## Tuning the ionisation energy of KNaTe (Pnma) by varying the thickness of a film with (001) faces

For KNaTe (Pnma), which thickness of a film with (001) faces gives an ionisation energy of 3.590 eV, to within 0.006 eV? Calculations with PBE+D4, run in CP2K, will tell us. The crystal structures had been relaxed with PBE before these calculations were carried out. Calculations can only be run at the following settings: 4.7, 9.4, 14.1 and 18.7 Å.

A first run at 14.1 Å yields 3.578 eV. This lies below the target, and one point alone does not tell us which way to move. At 4.7 Å we obtain 3.223 eV.

The value moved away from the target. Trying 18.7 Å, on the other side, gives 3.594 eV. The target of 3.590 eV is met within the tolerance, and the search ends here.